## Looking for the right volume per atom among crystals that contain sulfur

Out of 9 crystals that contain sulfur, which one has a volume per atom of 26.5 Å³, within 0.4 Å³? We calculate volume per atom one candidate at a time with optB88-vdW in VASP 6.6.1. We start from the mean atomic mass of each candidate, which is already known:

| candidate | structure | mean atomic mass (u) |
|---|---|---|
| TiSnS4 | P-6m2 | 49.1 |
| Au2S | Pn-3m | 142.0 |
| BaCd2S3 | Cmmm | 76.4 |
| Ni3Pb2S2 | R-3m | 93.5 |
| MgZnS2 | P4/mmm | 38.5 |
| Ga4SeC2S | I-4 | 51.7 |
| ZrSeS | P3m1 | 67.4 |
| WS3 | ReO3 type | 70.0 |
| BiSeS | C2/m | 106.7 |

Earlier results for crystals that contain sulfur show that those with a higher mean atomic mass mostly have a larger volume per atom. We can use that to guide the choice.

1. Starting with MgZnS2, the result is 17.2 Å³.
2. Since the result is below the target, we pick BiSeS with its higher mean atomic mass of 106.7 u. That gives 26.3 Å³.

So this is the crystal we were looking for.